**Matching a set ionisation energy within a group of films that contain nitrogen**

There are 11 films that contain nitrogen to choose from. We look for one with an ionisation energy of 3.53 eV, within 0.09 eV. The ionisation energy is calculated with PBEsol in Quantum ESPRESSO, one candidate at a time.

For each candidate, the mean nearest-neighbour distance is already known from previous calculations. The table collects them.

```
candidate         crystal structure   film  mean nearest-neighbour distance (Å)
Sc2GaN3(10-10)                P-3m1  5.4 Å                               1.9576
ScGaN2(11-20)                  P3m1  8.4 Å                               1.9429
MgSiN2(11-20)                  R-3m  7.1 Å                               1.8949
Sc4GaN5(110)                   C2/m  8.9 Å                               2.0430
AlGa2N3(11-20)                 P3m1  7.9 Å                               1.8727
Si2GeN4(010)                 P2_1/m  7.4 Å                               1.7082
YN(001)                   rock salt  7.3 Å                               2.3506
AlGaPN(010)                      Cm  8.7 Å                               1.9995
Na3PN2O6(010)                  Imm2  5.2 Å                               1.6011
MgTiIn2N4(11-20)              P-6m2  7.0 Å                               2.0083
ScAlN2(10-10)                  R-3m  4.4 Å                               1.9314
```

For films that contain nitrogen, earlier results link two properties. A larger mean nearest-neighbour distance mostly comes with a lower ionisation energy. We pick candidates with this in mind.

We begin with YN(001), which gives 3.22 eV. The result is below the target. The next candidate should have a smaller mean nearest-neighbour distance. We take Sc4GaN5(110), whose mean nearest-neighbour distance is 2.0430 Å. It gives 3.53 eV. This crystal meets the tolerance. The search ends after two runs.